Setting the volume per atom of InNi2Ag (P-6m2) through the choice of share of Ag replaced by Cu

Calculations with PBEsol in VASP determine at which share of Ag replaced by Cu the volume per atom of InNi2Ag (P-6m2) reaches 14.973 Å³ within 0.100 Å³. Calculations are available only at 0, 33.3, 66.7 and 100 %.

The first run, at 0 %, gives 15.819 Å³. With the first run at an end of the range and its value too high, the remaining candidates all lie on one side. 66.7 % comes next and yields 15.273 Å³. Right direction, but not far enough. The next run, at 100 %, gives 14.742 Å³. Neither 66.7 % nor 100 %, which are neighbours among the available settings, gives a result within tolerance, although the target 14.973 Å³ lies between their results. Of the two, 100 % is closer, with 14.742 Å³. A linear estimate places the target at about 86 %.

For reference, the complete sequence of runs is tabulated below.

| share replaced (%) | volume per atom (Å³) |
|---|---|
| 0 | 15.819 |
| 66.7 | 15.273 |
| 100 | 14.742 |